Calculations in GPAW with PBE are used here. They should find the biaxial strain in the (111) plane at which Ge (diamond) reaches a strain normal to the plane of −0.60 %, within 0.06 %. Each run must use one of the listed settings. These are -1.6, -0.8, +0.8 and +1.6 %.

First try: −1.6 %. This gives 0.65 %. We know that a crystal that is stretched in a plane usually gets thinner across it. The current value is too high. This points to +0.8 % as the next setting. The result is −0.37 %.

A straight line through the last two runs reaches the target near +1.34 %. The closest available setting is +1.6 %. It gives −0.63 %. The result matches −0.60 % within the tolerance. We stop here.